The density of states near the Fermi level is calculated with RPBE in SIESTA 5.4.2 for one candidate at a time, until one of 9 crystals that contain nitrogen gives 0.55 states/eV per atom within 0.01 states/eV per atom. All structures had been relaxed with r2SCAN before the values were calculated.

The following table gives the mean atomic mass of each candidate, known in advance.

| candidate | structure | mean atomic mass (u) |
|---|---|---|
| Zr3MoN4 | P-6m2 | 53 |
| NbN | P6_3/mmc | 53 |
| RuMo3N4 | P-6m2 | 56 |
| Zr3RuN4 | P-6m2 | 54 |
| TaMo3N4 | P-6m2 | 66 |
| TaNbCN | P3m1 | 75 |
| Zr3NbN4 | P-6m2 | 53 |
| Zr3WN4 | P-6m2 | 64 |
| TaN | NiAs type | 97 |

In choosing among the candidates, use is made of the observation that, for crystals that contain nitrogen, a higher mean atomic mass mostly goes with a lower density of states near the Fermi level.

For TaN, the first candidate, the density of states near the Fermi level comes out as 0.17 states/eV per atom. Since the value is too low, RuMo3N4 is calculated next for its lower mean atomic mass of 56 u. The result is 0.53 states/eV per atom. A straight line through the last two points meets the target at a mean atomic mass of about 54 u. The nearest remaining crystal is Zr3RuN4 (54 u), which gives 0.55 states/eV per atom. With three runs made in total, this crystal is identified as the one sought.